This section looks for the pressure at which TiWO5 (Pm) has a lattice parameter b of 3.7379 Å. A deviation of 0.0020 Å is allowed. The calculations use MACE-MPA-0 in MACE. The set of possible settings is 0, 2.5, 5 and 7.5 GPa, and no others can be run.

The first run, at 0 GPa, gives 3.7740 Å.

So far the result is too high. Since pressure usually shortens the lattice parameters, the next setting should be 2.5 GPa. The run with 2.5 GPa gives 3.7619 Å.

I drew a straight line through the last two results. It meets the target at about 7.5 GPa. The nearest setting is 7.5 GPa, which gives 3.7381 Å.

This is within the tolerance. The search is complete.

The following table gives each run in the order of calculation.

| pressure (GPa) | b (Å) |
|---|---|
| 0 | 3.7740 |
| 2.5 | 3.7619 |
| 7.5 | 3.7381 |